Finding the share of Th replaced by Y that gives ThN (rock salt) the wanted mean nearest-neighbour distance

This search concerns ThN (rock salt). We want the share of Th replaced by Y at which its mean nearest-neighbour distance is 2.542 Å, within 0.005 Å. All runs use PET-MAD-S 1.6 in UPET. Pick the setting from this list: 0, 25, 50, 75 and 100 %. Other values cannot be run.

At 50 %, the first run gives 2.512 Å.
This falls short of the target. One point is not enough to choose a direction. At 75 % we get 2.489 Å.
A linear estimate from the last two runs gives about 17 %. The nearest setting available is 25 %. There we get 2.542 Å.
We are close enough to 2.542 Å now, so we stop. In total we made three runs.

Here are all the runs, listed in the order in which they were done.

```
share replaced (%)  mean nearest-neighbour distance (Å)
50                                                2.512
75                                                2.489
25                                                2.542
```